Matching a target elastic constant C33 within crystals that contain iodine

We search 14 crystals that contain iodine for an elastic constant C33 of 68.47 GPa, within 3.00 GPa, with one PBE calculation in CP2K 2026.2 per candidate.

Earlier calculations give the following values of mean nearest-neighbour distance for the candidates.

```
candidate,structure,mean nearest-neighbour distance (Å)
MgScS2I,I-4m2,2.5945
Ti2InS4I,P4/mmm,2.4940
Tl2ICl,P4/mmm,3.4429
Cs6I4O,R-3c,3.3356
In2ICl,P4/mmm,3.4047
LaTi2S4I,P4/mmm,2.5032
CaZnAsI,R3m,2.8009
LaSc2S4I,P4/mmm,2.6161
Pd8PI,P-4,2.4209
Tl3I2Br,P-6m2,3.4942
K2CaIN,P4/mmm,2.8378
CsRbICl,R3m,3.5562
CaAg2IN,P4/mmm,2.5115
LiCuIBr,R3m,2.5657
```

Among crystals that contain iodine, a larger mean nearest-neighbour distance has mostly gone with a lower elastic constant C33 in earlier results. The choice is guided by this. Cs6I4O comes first and gives 19.03 GPa. Too low. The next candidate has a smaller mean nearest-neighbour distance: LaSc2S4I, at 2.6161 Å, gives 70.75 GPa. This is the crystal sought, and the search ends.